## Which pressure gives WMoO6 (Amm2) the wanted band gap

I looked for the pressure that gives WMoO6 (Amm2) a band gap of 1.281 eV, allowing 0.007 eV either way. The calculations use PBE in VASP 6.6.1. The available runs cover 0, 1.5, 3, 4.5 and 6 GPa and nothing in between.

At 3 GPa the result is 1.327 eV. Since the result is too high and one point gives no direction, I add a run at 6 GPa. It gives 1.278 eV. This result meets the target within the tolerance, and two runs were enough. By interpolation between runs, the value would be exactly 1.281 eV at about 5.82 GPa.